Calculations with PBEsol in SIESTA are used to locate the biaxial strain in the (001) plane at which the maximum atomic spin moment of CrO (P4_2/mmc) reaches 3.13 μB to within 0.01 μB. Prior to these calculations, the structures were relaxed with r2SCAN. Runs are limited to -1.6, -0.8, 0, +0.8 and +1.6 %, and no intermediate settings are available.

Starting at +0.8 %, we obtain 3.11 μB. As the result is too low and the direction of change is not yet known, a second calculation follows at +1.6 %. It yields 3.13 μB. The deviation from the target is now within the tolerance. In all, two runs were made.